The question here is at which biaxial strain in the (001) plane the strain normal to the plane of HgO (Pnma) reaches -1.0 %, within 0.2 %. It is answered with HSE06+D3 calculations in VASP. For this question the available runs cover -2, -1, +1 and +2 % only.

A first calculation at -1 % returns 0.9 %. Given that a crystal that is stretched in a plane usually gets thinner across it, a result that is too high calls for a move toward +1 %. The run there gives -0.9 %. This result lies within the tolerance, and the search ends.